The lattice parameter a of AuPd5Sn2 (Amm2) as a function of pressure

At what pressure would the lattice parameter a of AuPd5Sn2 (Amm2) reach 4.598 Å, within 0.004 Å? Calculations with PBEsol in VASP were used to find out. Only a fixed set of settings was available for the simulations: 0, 4, 8 and 12 GPa.

The first run, at 0 GPa, gave 4.630 Å. The value so far was too high. Since pressure usually shortens the lattice parameters, the next run used 8 GPa, which gave 4.568 Å. Fitting a straight line to the last two runs gave an estimate of about 4.1 GPa. The closest available setting was 4 GPa, and it yielded 4.597 Å. That settled it. The result lay within the tolerance, and three runs had been enough.